**Finding the share of Zr replaced by Hf that gives Zr2Cu (C2/m) a chosen density of states near the Fermi level**

The question: at which share of Zr replaced by Hf does the density of states near the Fermi level of Zr2Cu (C2/m) reach 0.989 states/eV per atom, within 0.005 states/eV per atom? Calculations with PBEsol in the unnamed code answer it. Only the settings 0, 25, 50, 75 and 100 % are open to us.

We begin at 0 %. The result is 1.008 states/eV per atom. The search starts at the edge of the range of settings. That first value is already too high. So every remaining candidate lies on one side. Next comes 25 %. The result is 1.001 states/eV per atom. Fitting a straight line to the last two runs gives about 68 %. So the next run is at 75 %. It gives 0.947 states/eV per atom. Between 25 % and 75 % the value crosses the target. So we choose 50 % next, which gives 0.988 states/eV per atom. This meets the target within the tolerance. The search took four runs. Interpolation gives about 48.1 % as the setting for exactly 0.989 states/eV per atom.

For reference, the next table gathers all of these runs in the order in which they were done.

| share replaced (%) | DOS within 0.4 eV of the Fermi level (states/eV per atom) |
|---|---|
| 0 | 1.008 |
| 25 | 1.001 |
| 75 | 0.947 |
| 50 | 0.988 |